Target formation energy among crystals of four elements

Goal: a formation energy of -2.853 eV/atom ± 0.100 eV/atom among 13 crystals of four elements. Candidates are calculated one by one (PBEsol, VASP). From earlier calculations, the candidates have the following mean nearest-neighbour distances.

\begin{tabular}{lrr}
\hline
candidate & structure & mean nearest-neighbour distance (Å) \\
\hline
Fe2CoPt2Ru3 & Pmm2 & 2.580 \\
Co3Pd3PtW & P-4m2 & 2.580 \\
Ti3SnPb2O9 & P4/mmm & 2.117 \\
ZrHf2TaN4 & R-3m & 2.224 \\
TiCrCN & P4/mmm & 2.054 \\
Cr2WMoSi8 & P-1 & 2.520 \\
ScCdCuO3 & P3m1 & 2.161 \\
Mg3Zn3Se4S2 & Pmn2\_1 & 2.420 \\
SrGeCO & R3m & 2.090 \\
SnBiPS6 & R3 & 2.347 \\
HfTaNb2C2 & P3m1 & 2.194 \\
Sr2NbSnO6 & P4/m & 2.132 \\
Ca2TiGeO6 & P4/mmm & 2.032 \\
\hline
\end{tabular}

For crystals of four elements, earlier results link a larger mean nearest-neighbour distance mostly to a higher formation energy. The next candidate is picked accordingly.

For Co3Pd3PtW, tried first, the formation energy comes out at 0.003 eV/atom. Too high. Next is Ca2TiGeO6, whose mean nearest-neighbour distance is smaller (2.032 Å). Result: -2.785 eV/atom. This matches -2.853 eV/atom within the tolerance, so this crystal is the one looked for.